A density of 4.0 g/cm³, within 0.1 g/cm³, is looked for among 10 crystals of space group Pmmm that contain sulfur. Candidates are calculated singly with r2SCAN in VASP 6.6.1.

For each candidate, the mean atomic mass is known beforehand. These values are listed here.

```
candidate  mean atomic mass (u)
CdPb3S4                  107.78
Ge4SeS3                   58.21
Pb4SeS3                  125.49
MgSnS2                    51.78
CdHg2SnS4                 95.07
Sn4SeS3                   81.25
Ge3SnS4                   58.10
Pb4TeSe2S                143.30
PbSnS2                    97.51
Pb8Se5S3                 134.29
```

The candidates were chosen with the help of a trend seen in earlier results for crystals of space group Pmmm that contain sulfur: where the mean atomic mass is higher, the density is mostly higher as well.

First, Ge4SeS3 is tried, giving 4.8 g/cm³. With the result above the target, MgSnS2 is calculated next, as its mean atomic mass of 51.78 u is lower. This yields 4.0 g/cm³. This crystal is therefore the one that was sought, and the search ends after two runs.